Which of 13 crystals of space group C2/m has a band gap of 0.820 eV, within 0.200 eV, is examined here with rSCAN in VASP, the band gap being calculated for one candidate at a time. Values of the formation energy are available from earlier calculations for all candidates and are collected in the table below.

```
candidate  formation energy (eV/atom)
ScInO3                        -2.8071
Na2AlGaO4                     -2.4689
Mg2Ge3                         0.0858
AlInO3                        -2.5032
LaSc6InN8                     -1.7205
GaInO3                        -1.9029
YSc6InN8                      -1.8688
Li2AlGaO4                     -2.6235
Mg2SiGeO6                     -2.5702
Mg2C3                          0.0350
MgV2O6                        -2.7032
Pb2SeS                        -0.6839
Cd3Ag2Sn                       0.0487
```

Earlier results indicate that, within crystals of space group C2/m, the band gap mostly falls as the formation energy rises: those with a higher formation energy have a smaller band gap. The search was directed on this basis. The first candidate is LaSc6InN8, for which a band gap of 0.000 eV is obtained. To raise the result, a crystal with a lower formation energy is selected: Na2AlGaO4 (-2.4689 eV/atom). Its calculation yields 4.715 eV. From a straight line through the last two points, the target is expected near a formation energy of -1.8507 eV/atom. Among those remaining, YSc6InN8 (-1.8688 eV/atom) is nearest, and its calculation gives 0.778 eV. With 0.778 eV, YSc6InN8 meets the target, after three runs in total.